The aim is to find which of 10 films that contain phosphorus has an electron affinity of 3.88 eV, within 0.03 eV. The electron affinity is calculated for one candidate at a time with revPBE in GPAW 26.7.0. The calculations used crystal structures that had been relaxed beforehand with PBE. The band gap of each candidate is known from earlier calculations and is listed in the table below.

```json
[
  {"candidate": "Ga2AsP(100)", "crystal structure": "–", "film": "8 Å, As at the surface", "band gap (eV)": 1.7},
  {"candidate": "Ga4AsP2N(100)", "crystal structure": "–", "film": "8 Å, N at the surface", "band gap (eV)": 1.4},
  {"candidate": "AlInSbP(11-20)", "crystal structure": "R3m", "film": "8.5 Å", "band gap (eV)": 1.0},
  {"candidate": "GaInP2(11-20)", "crystal structure": "P3m1", "film": "4.0 Å", "band gap (eV)": 2.0},
  {"candidate": "GaPSe4(100)", "crystal structure": "I-4", "film": "6.0 Å", "band gap (eV)": 1.6},
  {"candidate": "InBP2(11-20)", "crystal structure": "R3m", "film": "7.4 Å", "band gap (eV)": 0.6},
  {"candidate": "GaP(10-10)", "crystal structure": "wurtzite", "film": "13.5 Å", "band gap (eV)": 1.5},
  {"candidate": "Al4GaAs2P3(100)", "crystal structure": "Imm2", "film": "5.9 Å", "band gap (eV)": 0.4},
  {"candidate": "AlGaSbP(11-20)", "crystal structure": "P3m1", "film": "6.2 Å", "band gap (eV)": 0.6},
  {"candidate": "GaInAsP(11-20)", "crystal structure": "R3m", "film": "8.3 Å", "band gap (eV)": 1.3}
]
```

For films that contain phosphorus, earlier results show that a larger band gap mostly goes with a smaller electron affinity, and the choice of candidates followed this trend. For the first candidate, GaInAsP(11-20), the result is 3.79 eV. Since the value is too low, the next candidate is InBP2(11-20), with a smaller band gap of 0.6 eV. Its result is 4.28 eV. Because this is too high, we move to a larger band gap and calculate AlInSbP(11-20), whose band gap is 1.0 eV. This gives 3.89 eV. This is within the tolerance, and the search ended after three runs with this crystal.